Crystals that contain magnesium: screening by formation energy

13 crystals that contain magnesium. Looking for a formation energy of -0.759 eV/atom (within 0.080 eV/atom). One calculation per candidate, MACE-MPA-0 in MACE. Below is the volume per atom for every candidate, taken from earlier calculations.

| candidate | volume per atom (Å³) |
|---|---|
| MgZn2Te3 (P-3m1) | 24.79 |
| MgInNi2 (Heusler) | 14.84 |
| Mg3Zn2O5 (C2/m) | 9.86 |
| Mg3Zn2O5 (Immm) | 9.87 |
| Mg3Zn2CdSe6 (P31m) | 26.50 |
| Mg2GeH2O5 (Imm2) | 12.81 |
| KYMgN2 (P-4m2) | 21.09 |
| Mg3FeS8 (R-3) | 17.69 |
| Mg6Se5S (C2/m) | 20.29 |
| MgSiAsP (I2_12_12_1) | 22.49 |
| LiMg2P2 (I4/mmm) | 19.00 |
| MgZnGeO4 (C2/m) | 11.55 |
| Y2MgSe4 (spinel) | 28.79 |

For crystals that contain magnesium, a larger volume per atom mostly goes with a higher formation energy. That is from earlier results. We use it to pick the next candidate.

Began with LiMg2P2, which gives -0.425 eV/atom. Too high. Next comes Mg3FeS8, whose volume per atom is smaller at 17.69 Å³. Its result is -0.742 eV/atom. This crystal is the one we wanted. Search done after two runs.